Which pressure puts the lattice parameter b of Ta2NbSi6 (C222) at 8.22 Å, allowing 0.01 Å either way? Runs with SevenNet-l3i5 in SevenNet provide the answer. Runs were possible at a fixed set of values, namely 0, 2.5, 5 and 7.5 GPa.

A first run at 5 GPa returns 8.26 Å.

The result is too high. Basic physics says that pressure usually shortens the lattice parameters. This makes 7.5 GPa the sensible next setting. It returns 8.22 Å.

That counts as a match for 8.22 Å. The search stops after two runs.